CaCdO2 (P4/mmm): reaching a target mean nearest-neighbour distance by varying the biaxial strain in the (001) plane

Using SIESTA with PBE, we search for the biaxial strain in the (001) plane at which the mean nearest-neighbour distance of CaCdO2 (P4/mmm) equals 2.3453 Å to within 0.0030 Å. Keep in mind that runs are possible at 0, +1.2, +2.4 and +3.6 % and at no other settings.

At 0 %, the first calculation yields 2.4005 Å. Too high at the first, end-of-range setting. That leaves settings on one side only. The next, +2.4 %, gives 2.3627 Å. Fitting a straight line to the last two points, we expect the target at roughly +3.5 %. The closest available choice, +3.6 %, yields 2.3460 Å. The value at +3.6 %, 2.3460 Å, lies within the tolerance, and we stop here after three runs.